Selecting among crystals that contain tellurium by elastic constant C44

The aim here is to find which of 8 crystals that contain tellurium has an elastic constant C44 of 23.60 GPa within 1.00 GPa, calculating the elastic constant C44 with r2SCAN in VASP 6.6.1 for one candidate at a time.

The following table gathers the volume per atom of the candidates, taken from earlier calculations.

| candidate | volume per atom (Å³) |
|---|---|
| BaTe (rock salt) | 44.492 |
| AlCuTe2 (I-42d) | 27.384 |
| In4GeBi2Te (I-42m) | 35.620 |
| CrTe (rock salt) | 23.572 |
| Rh3Pb2Te2 (R-3m) | 22.069 |
| Cd2TeS (P3m1) | 30.193 |
| SrCaTe2 (P4/mmm) | 35.319 |
| InSbTe2 (R-3m) | 32.091 |

Among crystals that contain tellurium, a larger volume per atom has mostly gone along with a lower elastic constant C44 in earlier results, which served as a guide in this search.

For Cd2TeS, the first candidate, the calculated elastic constant C44 is 12.51 GPa. The value is too low, which points to a crystal with a smaller volume per atom, and CrTe, whose volume per atom is 23.572 Å³, yields 24.14 GPa. That matches 23.60 GPa within the tolerance, so this crystal is the one being looked for.